Finding the share of Al replaced by In that sets the volume per atom of AlP (zinc blende)

This search looks for the share of Al replaced by In at which AlP (zinc blende) has a volume per atom of 24.48 Å³, within 0.30 Å³. Each run uses WC in SIESTA. Runs are available only at 0, 25, 50, 75 and 100 %.

At 0 %, the first run gives 20.75 Å³. The starting setting was the most extreme one available. Its value fell short of the target. Settings on the far side do not exist, so the search moved the other way. With 25 %, the value is 21.90 Å³.

From a straight line through the last two runs, the target lies at about 81 %. At 75 %, the nearest setting, the result is 24.46 Å³. No further runs are needed. The tolerance is met.